Which biaxial strain in the (0001) plane gives ZnSe (P6_3mc) the maximum zone-centre phonon frequency without LO shift we want?

In this exercise, we look for the biaxial strain in the (0001) plane at which ZnSe (P6_3mc) has a maximum zone-centre phonon frequency without LO shift of 234 cm⁻¹, to within 1 cm⁻¹. The calculations use PBEsol in VASP. In this exercise, calculations are limited to 0, +1.2, +2.4 and +3.6 %.

We start at 0 % and get 237 cm⁻¹. Our first run sat at the end of the range of settings, and its value came out too high. Only settings on one side remain, so we try +1.2 % next, which gives 234 cm⁻¹. This lies within the tolerance of the target, so no further runs are needed.